### Search among crystals of four elements for a target effective hole mass

The effective hole mass was to come to 1.17 mₑ, within 0.04 mₑ, for one of 11 crystals of four elements. The candidates were calculated singly with r2SCAN+D3(BJ) in GPAW 26.7.0. These calculations used structures relaxed previously with PBE. The table below lists the band gap of each candidate, taken from earlier calculations.

```
candidate   structure  band gap (eV)
ZnBeTeSe         P3m1            1.8
Na6SbPS8          P-4            2.2
Zn2BeTeS2        Imm2            1.8
CaZn2TeS2        Imm2            1.0
Al4GaInSb6       P3m1            0.5
AlGaInAs3          Cm            0.7
MgZn2CdO4          Pm            1.1
Zn2CdHgS4        P3m1            1.1
MgZn2CdSe4      P-42m            1.8
Li4H3BrO3      P2_1/m            5.1
Zn2CdTeS2        Imm2            1.0
```

Among crystals of four elements, earlier results had shown that the effective hole mass was mostly larger where the band gap was larger. The candidates were picked with this in mind.

Zn2CdTeS2 came first and gave an effective hole mass of 0.55 mₑ.

This was too low, so a crystal with a larger band gap came next: ZnBeTeSe, whose band gap was 1.8 eV. It gave 0.35 mₑ.

With ZnBeTeSe, the result moved away from the target despite its band gap. The rule of thumb did not hold here, and the search went on. Since the value fell short of the target, Na6SbPS8, with its larger band gap of 2.2 eV, was taken next, giving 1.19 mₑ.

The crystal sought had been found, after three runs.